Controlling the lattice parameter c of Cd8Te6SeS (Pmm2) with the share of Cd replaced by Hg

Our aim is a lattice parameter c of 6.348 Å for Cd8Te6SeS (Pmm2), within 0.001 Å, by choosing the share of Cd replaced by Hg. We find the right setting through Stillinger-Weber calculations done with LAMMPS. Keep in mind that runs are possible at 0, 37.5, 50, 75 and 100 % and at no other settings.

We start with 75 % and obtain 6.351 Å. The value is above the target. With only one run we cannot yet tell the direction, so we try 37.5 % next, which gives 6.359 Å. A linear estimate from the last two runs points to about 89 %. The nearest setting we can use is 100 %, and it gives 6.348 Å. This is within the tolerance, so the search ends here.